Which of 9 crystals that contain thorium has a maximum zone-centre phonon frequency without LO shift of 450.7 cm⁻¹, within 20.0 cm⁻¹? The maximum zone-centre phonon frequency without LO shift is calculated for one candidate at a time. The calculations use PBEsol in the unnamed plane-wave code. We start from known values. Earlier calculations give the mean nearest-neighbour distance of all candidates, listed here.

| candidate | structure | mean nearest-neighbour distance (Å) |
|---|---|---|
| Th2SeN2 | I4/mmm | 2.53 |
| Th2AsIO2 | P4mm | 2.62 |
| ThO2 | fluorite | 2.41 |
| ThGeTe | I4/mmm | 3.06 |
| ThY | CsCl type | 3.42 |
| ThBi2 | P4/nmm | 3.24 |
| Th5Sn3 | P6_3/mcm | 3.19 |
| ThGa2C | R-3m | 2.10 |
| ThZr2O6 | C2/m | 2.06 |

Earlier results for crystals that contain thorium show a trend. Those with a larger mean nearest-neighbour distance mostly have a lower maximum zone-centre phonon frequency without LO shift. This guides the choice.

1. First comes ThGa2C. Its result is 987.8 cm⁻¹.
2. The value is too high. The next crystal, ThGeTe, has a larger mean nearest-neighbour distance: 3.06 Å. It gives 188.9 cm⁻¹.
3. A linear estimate points to a mean nearest-neighbour distance of roughly 2.75 Å. Of the remaining crystals, Th2AsIO2 is closest, with 2.62 Å. The calculation gives 455.6 cm⁻¹.

The search ends here. This crystal is the one sought.